# Search among crystals that contain sulfur for a specified minimum direct gap

Using VASP with HSEsol, 8 crystals that contain sulfur are screened one at a time for a minimum direct gap of 1.343 eV, within 0.100 eV. Known values of the mean nearest-neighbour distance, from earlier calculations, are as follows.

```
candidate,mean nearest-neighbour distance (Å)
HgPbSeS (P3m1),2.6592
GaAuS2 (I-42d),2.3275
GaCuS2 (I-42d),2.2761
LiGaS2 (I-42d),2.3008
ZnHgSeS (P3m1),2.4062
Pb2SeS (P-4m2),2.8574
CdHgSeS (P3m1),2.5558
ZnBeS2 (Pmc2_1),2.1518
```

Among crystals that contain sulfur, a larger mean nearest-neighbour distance has mostly gone with a smaller minimum direct gap in earlier results, and the search uses this as a guide. LiGaS2 was calculated first and gives 4.262 eV. With the result too high, the search moves to Pb2SeS, whose mean nearest-neighbour distance is 2.8574 Å, a larger value. It yields 1.300 eV. That matches the target of 1.343 eV, and the search ends after two runs.